The task is to find the pressure that gives Cs2BaZrS4 (P-3m1) a density of states near the Fermi level of 0.98 states/eV per atom. The result may differ from the target by 0.01 states/eV per atom. Each run uses PBE in VASP 6.6.1. The only settings that can be computed are 0, 0.5, 1 and 2 GPa.

At 0 GPa, the first run gives 1.01 states/eV per atom.

With the starting setting at the edge of what is available and its result above the target, the search can only proceed in one direction. It moves to 0.5 GPa, where the calculation returns 0.98 states/eV per atom. The result lies within the tolerance. The search took two runs in total.